### Tuning the minimum direct gap of C (diamond) by pressure

The question here is which pressure gives C (diamond) a minimum direct gap of 5.59 eV, within 0.01 eV, and we settled it with LDA calculations in Elk. The crystal structures had been relaxed beforehand with PBEsol. Calculations are available only at 0, 5, 10, 15 and 20 GPa, so the answer is limited to these settings.

We started at 10 GPa, which gives 5.64 eV.

Since the value is too high and one run cannot tell which way to go, we checked 0 GPa as well and found 5.58 eV.

This lies within the tolerance around the target of 5.59 eV, so the search ends after two runs.

Between the runs, an interpolation places the exact value of 5.59 eV at roughly 1.67 GPa.